### Finding the biaxial strain in the (110) plane that gives K2TaNbO6 (P4/mmm) a chosen volume per atom

For K2TaNbO6 (P4/mmm), we want the biaxial strain in the (110) plane that gives a volume per atom of 12.777 Å³ within 0.010 Å³. Calculations with PBEsol in VASP settle this. Only the settings -0.5, 0, +0.5 and +1 % are available for runs.

We start at 0 % and obtain 12.686 Å³. The current result is too low. We know that stretching a crystal usually gives it more volume, so we move to +1 %, and the value there is 12.856 Å³. A straight line through the last two runs reaches the target at about +0.54 %. The nearest available setting is +0.5 %, which gives 12.771 Å³. That is within the tolerance, which ends the search after three runs.